K2Te (antifluorite): setting the band gap by changing the pressure

This search looks for the pressure at which the band gap of K2Te (antifluorite) comes to 2.77 eV, within 0.02 eV. Each run uses r2SCAN in GPAW. Only the values 0, 1, 2, 3 and 4 GPa can be sampled in the calculations.

At 2 GPa, the first run gives 2.88 eV. Too high so far. To find the direction, a second run is made at 1 GPa, giving 2.76 eV.

This is within the tolerance of the target. The search ends here. Interpolation between the runs gives about 1.08 GPa for a value of exactly 2.77 eV.